This brief records a search among 10 crystals of space group Imm2 for a minimum direct gap of 1.978 eV (tolerance 0.080 eV). Each candidate is calculated in turn with GPAW at the MS2 level. Prior to these calculations, all structures were relaxed using r2SCAN.

Each candidate is listed below together with its known mean atomic mass.

| candidate | mean atomic mass (u) |
|---|---|
| AlGa2As3 | 65.2 |
| TiSi2GeO8 | 25.4 |
| AlGaInP3 | 50.7 |
| Al2GaAs3 | 58.1 |
| SiGe | 50.4 |
| ZrSi2GeO8 | 29.0 |
| Ga5As4P | 67.9 |
| HfTiPb2O6 | 73.7 |
| Si2GeSnO8 | 31.3 |
| AlGaInAs3 | 72.7 |

Among crystals of space group Imm2, a higher mean atomic mass has in earlier results mostly gone together with a smaller minimum direct gap. The search makes use of this tendency.

1. Calculation begins with TiSi2GeO8, which gives 2.291 eV.
2. Since the value exceeds the target, the next candidate has a higher mean atomic mass. This is Si2GeSnO8 (31.3 u), which yields 3.146 eV.
3. The result for Si2GeSnO8 moved away from the target, contrary to the rule of thumb, so mean atomic mass is not all that matters. The search continues. Since the value exceeds the target, the next candidate has a higher mean atomic mass. This is AlGa2As3 (65.2 u), which yields 1.474 eV.
4. A linear estimate places the target at a mean atomic mass of about 55.0 u. The closest remaining choice, Al2GaAs3 with 58.1 u, returns 2.016 eV.

With this result inside the tolerance, the crystal is identified and the search stops.